To find which of 13 crystals that contain indium has a minimum direct gap of 0.89 eV within 0.09 eV, candidates are calculated singly with PBEsol in Quantum ESPRESSO. Earlier calculations give the formation energy for every candidate, as listed below.

```
candidate   structure  formation energy (eV/atom)
LaYIn2O6         P3m1                      −2.490
Y2GaInO6        P-6m2                      −2.728
AlIn3N4         Pm-3m                      −0.075
Y3Sc2InN6          Pm                      −1.573
LiHf2InO6        Pmm2                      −2.653
ScInBi2O6         R-3                      −1.879
AlIn4BN6         P3m1                      −0.160
ScGa2InO6        P3m1                      −2.163
ScIn3Cu4O8       P2/m                      −1.481
AlInO3             Cc                      −2.238
CuInS2           R-3m                      −0.385
AlGa2In2N5       Imm2                      −0.520
Al2In3BN6        P31m                      −0.440
```

Earlier results for crystals that contain indium show that those with a higher formation energy mostly have a smaller minimum direct gap. This trend guided the choice of candidates. AlInO3 comes first and gives a minimum direct gap of 2.45 eV. The result exceeds the target. Al2In3BN6, whose formation energy is higher at −0.440 eV/atom, follows and gives 0.81 eV. This is the crystal that was looked for, and the search ends.